Calculations with PET-OMAD-S in UPET are used to find the biaxial strain in the (001) plane at which the volume per atom of MgZn2CdS4 (I-42m) comes to 21.53 Å³, within 0.02 Å³. Only the settings 0, +0.75, +1.5 and +2.25 % are available for runs.

At 0 %, the first run yields 21.32 Å³.

It is known that stretching a crystal usually gives it more volume. As the value obtained so far is too low, the search moves to +1.5 %, and the result there is 21.53 Å³.

The target, 21.53 Å³, is reached within the tolerance, so the search ends.